Question: at which biaxial strain in the (0001) plane does the strain normal to the plane of LiGaGe (P6_3mc) reach −0.3 %, within 0.1 %? The answer is obtained from PBEsol calculations in VASP 6.6.1. Calculations are available only at -2, -1, +1 and +2 %.

An initial calculation at −1 % gives 0.4 %. The result is too high. The next setting, +1 %, was taken on the side indicated by the fact that a crystal that is stretched in a plane usually gets thinner across it. It gave −0.3 %. The deviation from the target −0.3 % is within the tolerance, so the search stops here.